### Locating a crystal with a chosen longitudinal speed of sound among crystals that contain iron

Among 14 crystals that contain iron, we seek one whose longitudinal speed of sound equals 7.24 km/s within 0.10 km/s. The longitudinal speed of sound is computed with PBEsol in CP2K 2026.2, for a single candidate per run. For each candidate, the volume per atom is known from previous calculations, as listed here.

| candidate | structure | volume per atom (Å³) |
|---|---|---|
| V2FeMo | Heusler | 12.726 |
| VFeBi | half-Heusler | 17.256 |
| TiFe | CsCl type | 12.440 |
| FeSe2 | Pnnm | 16.285 |
| FeNiSi4 | P4/mmm | 12.851 |
| FeCo | CsCl type | 11.057 |
| NbFeBi | half-Heusler | 18.645 |
| VFeSb | half-Heusler | 15.981 |
| TaFeSb | half-Heusler | 17.306 |
| FeS2 | Pnnm | 13.192 |
| V2FeW | Heusler | 12.838 |
| NbFeSb | half-Heusler | 17.427 |
| NbFeP | half-Heusler | 14.046 |
| VFeP | half-Heusler | 12.387 |

The choice is guided by earlier results for crystals that contain iron. In those, crystals with a larger volume per atom mostly show a lower longitudinal speed of sound. The first candidate is NbFeSb. Its longitudinal speed of sound comes out as 5.79 km/s. That is too low, so a crystal with a smaller volume per atom is next: FeS2, with a volume per atom of 13.192 Å³. It gives 8.40 km/s. The last two results, on a straight line, point to a volume per atom of roughly 15.074 Å³. Among those left, VFeSb is closest (15.981 Å³). Result: 5.64 km/s. Linear estimate from the last two points: a volume per atom of about 14.364 Å³. The closest remaining candidate is NbFeP, at 14.046 Å³, and it yields 7.30 km/s. This value matches the target of 7.24 km/s, so the crystal is the one sought, and we stop here.